# Search among crystals that contain oxygen by minimum direct gap

Which of 12 crystals that contain oxygen has a minimum direct gap of 2.83 eV, within 0.20 eV, is determined by calculating the minimum direct gap for one candidate at a time with PBE+D3(BJ) in VASP 6.6.1. All structures had previously been relaxed using PBEsol. Known values of mean atomic mass for all candidates are given in the following table.

| candidate | mean atomic mass (u) |
|---|---|
| Al4SnO8 (C2/m) | 27.3 |
| Bi2SO2 (I4/mmm) | 96.4 |
| SiGe3O8 (R-3) | 31.2 |
| GeO2 (C222_1) | 34.9 |
| BiAsO4 (P2_1/c) | 58.0 |
| KAgH2O2 (Pm) | 30.2 |
| Bi2O3 (R-3c) | 93.2 |
| SiO2 (I-42d) | 20.0 |
| SnO2 (rutile) | 50.2 |
| MgGeO3 (Cmcm) | 29.0 |
| SiO2 (C222_1) | 20.0 |
| CdBiBrO2 (P2_1/m) | 86.7 |

Among crystals that contain oxygen, a higher mean atomic mass has mostly gone with a smaller minimum direct gap in earlier results. The choice of candidate is guided by this.

1. A value of 1.64 eV is calculated for the first candidate, Bi2SO2.
2. As the last value lies below the target, CdBiBrO2, with a lower mean atomic mass of 86.7 u, follows. It yields 2.87 eV.

The target of 2.83 eV is met, so this is the crystal that was looked for.